## Which of the crystals of space group Pmmm that contain oxygen has the wanted volume per atom

The aim was to find, among 14 crystals of space group Pmmm that contain oxygen, one whose volume per atom is 17.87 Å³ to within 0.30 Å³, calculating candidates one after another with SevenNet-0 in SevenNet 0.13.0.

The candidates and their known mean atomic mass are as follows.

| candidate | mean atomic mass (u) |
|---|---|
| ZrTiO4 | 33.8 |
| ZrHfSi2O8 | 37.8 |
| SiSn3O8 | 42.7 |
| TiGe3O8 | 32.8 |
| PtRhO4 | 60.3 |
| Na3InO2 | 36.0 |
| SiGe2SnO8 | 35.0 |
| Ge3SnO8 | 38.7 |
| Si2GeSnO8 | 31.3 |
| InSnBrO3 | 60.2 |
| ZrGeO4 | 38.0 |
| HfSi2GeO8 | 36.3 |
| ZrHf2SnO8 | 57.9 |
| InSnIO3 | 68.1 |

Among crystals of space group Pmmm that contain oxygen, a higher mean atomic mass has mostly gone with a larger volume per atom in earlier results, and this guides which candidate to try.

For Ge3SnO8, the first candidate, the volume per atom is 10.50 Å³.

Too low, so a higher mean atomic mass was needed next. InSnIO3, with a mean atomic mass of 68.1 u, yields 17.78 Å³.

This is within the tolerance, so the crystal sought has been found after two runs.